## The mean nearest-neighbour distance of BeSiN2 (I-42d) as a function of strain along [001] under uniaxial stress

A series of PBEsol calculations in Quantum ESPRESSO 7.5 was undertaken to establish the strain along [001] under uniaxial stress at which the mean nearest-neighbour distance of BeSiN2 (I-42d) lies within 0.0004 Å of 1.7545 Å. The runs are restricted to -1.2, 0, +1.2 and +2.4 %, and no other settings are available.

The initial run was made at 0 % and produced 1.7517 Å. Because stretching a crystal usually moves its atoms apart, a value that is too low indicates which side of the range to pursue. The run at +1.2 % was chosen on that basis and yields 1.7544 Å. This value agrees with the target of 1.7545 Å within the tolerance, and the search ends here.